# Identifying a crystal with a specified maximum zone-centre phonon frequency without LO shift among crystals that contain platinum

We looked for a maximum zone-centre phonon frequency without LO shift of 367.42 cm⁻¹, within 10.00 cm⁻¹, among 13 crystals that contain platinum. One candidate at a time was calculated with r2SCAN+rVV10 in the unnamed code.

Each candidate is listed below with its known mean atomic mass.

\begin{tabular}{lrr}
\hline
candidate & structure & mean atomic mass (u) \\
\hline
Pt2TeSe2S & P3m1 & 117.96 \\
Pt2SnS6 & P-3m1 & 77.91 \\
NbPt3S8 & P-3m1 & 77.89 \\
TiPtSi & Pnma & 90.34 \\
ZrPtSe4 & P2/m & 100.36 \\
PtTe2 & CdI2 type & 150.09 \\
PtSnTe4 & P-3m1 & 137.36 \\
Al3NiPt & P3m1 & 66.94 \\
Be2PtRu & P4/mmm & 78.54 \\
PtSnS4 & P-3m1 & 73.67 \\
PtSnSeS3 & P3m1 & 81.49 \\
PtMoTe4 & P-6m2 & 133.57 \\
Pt2TeSeS2 & P3m1 & 110.14 \\
\hline
\end{tabular}

In earlier results for crystals that contain platinum, crystals whose mean atomic mass is higher mostly have a lower maximum zone-centre phonon frequency without LO shift. We rely on this trend when selecting candidates.

1. For the first candidate, PtMoTe4, the maximum zone-centre phonon frequency without LO shift came out as 273.73 cm⁻¹.
2. The last result fell short of the target. We therefore moved to a lower mean atomic mass and calculated Pt2TeSeS2 (110.14 u), obtaining 278.08 cm⁻¹.
3. With the result below the target, we turned to PtSnSeS3, whose mean atomic mass of 81.49 u is lower. It yielded 342.82 cm⁻¹.
4. A linear estimate from the last two results places the target near a mean atomic mass of 70.60 u. The closest remaining candidate is PtSnS4 (73.67 u), which gave 363.33 cm⁻¹.

It is therefore the crystal that was looked for. The search required four runs.